## Which of the crystals that contain tin has the wanted effective hole mass?

The question here is which of 15 crystals that contain tin reaches an effective hole mass of 0.55 mₑ, give or take 0.08 mₑ. We calculated the effective hole mass one candidate at a time, using r2SCAN in the unnamed code. The table below lists the band gap of each candidate, taken from earlier calculations.

| candidate | band gap (eV) |
|---|---|
| ZrSn2Pb3O9 (Pmm2) | 2.5 |
| Zr4NiPd3Sn4 (P-43m) | 0.4 |
| SnPI (Cm) | 0.5 |
| Si5SnC6 (P3m1) | 1.1 |
| Si2SnC (P31m) | 0.6 |
| Zn2SnTe2Se (Cm) | 0.4 |
| CdSnAsP (I2_12_12_1) | 0.4 |
| Mg2SiSnN4 (I-4) | 2.6 |
| Sn2Sb2O7 (Fd-3m) | 2.4 |
| CdSi2SnO7 (C2) | 3.6 |
| Si4Ge5Sn (I-4m2) | 0.4 |
| GaAuSnS4 (I-4) | 1.3 |
| Li2BeSnS4 (I-4) | 3.0 |
| MgTiGeSnO6 (R3) | 1.6 |
| SiGe4Sn3C8 (Fmm2) | 1.7 |

Previous results for crystals that contain tin suggest that the band gap and the effective hole mass tend to rise together: a larger band gap mostly means a larger effective hole mass. We let this guide our choice. For Sn2Sb2O7, our first candidate, we get an effective hole mass of 2.57 mₑ. Since this is too high, the next candidate should have a smaller band gap. We chose Zr4NiPd3Sn4 (0.4 eV) and got 0.51 mₑ. Since this is within the tolerance of the target, we can stop here.